Among 10 cadmium-doped crystals, the one sought has a change in volume per atom of 1.47 %, allowing 0.08 %. Its change in volume per atom is obtained candidate by candidate with r2SCAN in the unnamed plane-wave code.

The table lists the distance to the site's neighbours for each candidate, known from earlier calculations.

| candidate | crystal structure | defect | mean distance to neighbours (Å) |
|---|---|---|---|
| Zn3Hg2Se5 | R3m | Cd-doped, cell of 30 atoms | 2.6512 |
| ZnCu2SiSe4 | Pmn2_1 | Cd-doped, cell of 32 atoms | 2.6405 |
| ScInPdPt | F-43m | Cd-doped, cell of 32 atoms | 2.8457 |
| Al3Cu | P4/mmm | Cd-doped, cell of 32 atoms | 2.9008 |
| KZnF3 | cubic perovskite | Cd-doped, cell of 40 atoms | 2.1694 |
| In2Pt | antifluorite | Cd-doped, cell of 24 atoms | 2.8083 |
| AlFeCo2 | Heusler | Cd-doped, cell of 32 atoms | 2.5351 |
| AlAgS2 | P3m1 | Cd-doped, cell of 36 atoms | 2.6611 |
| In2Ni3S2 | R-3m | Cd-doped, cell of 28 atoms | 2.7859 |
| Ca3InO | Pm-3m | Cd-doped, cell of 35 atoms | 2.8367 |

Within cadmium-doped crystals, earlier results link a larger distance to the site's neighbours to a smaller change in volume per atom in most cases, which guides the choice of candidates.

The first candidate is Cd-doped KZnF3, with a change in volume per atom of 3.05 %.

Since the result exceeds the target, Cd-doped AlFeCo2 follows, its distance to the site's neighbours being larger at 2.5351 Å. The result is 1.87 %.

Joining the two latest results by a straight line points to a distance to the site's neighbours of roughly 2.6591 Å. Cd-doped AlAgS2, with 2.6611 Å, is nearest among those left and yields 1.06 %.

On a straight line through the previous two results, the target falls at a distance to the site's neighbours of about 2.5973 Å. Next is Cd-doped ZnCu2SiSe4 (2.6405 Å), giving 1.51 %.

This is the crystal the search was looking for, found after four runs.